I want to know at which strain along [0001] under uniaxial stress the basal-plane lattice thermal conductivity at 300 K of ScCuS2 (P3m1) comes to 5.9 W/(m K), within 0.1 W/(m K). To find out, I run PET-OMat-S+D3(BJ) calculations in UPET. The settings at which I am able to carry out runs are -0.8, 0, +0.8 and +1.6 %.

At 0 % the calculation gives 5.6 W/(m K).
Since the result lies below the target and one run says nothing about the direction, I add a run at +0.8 %, which gives 5.4 W/(m K).
The linear estimate from the last two runs puts the target at about -1.20 %. The nearest setting I can use is -0.8 %, and there I get 5.9 W/(m K).
This result lies within the tolerance of the target value, so no further run is needed.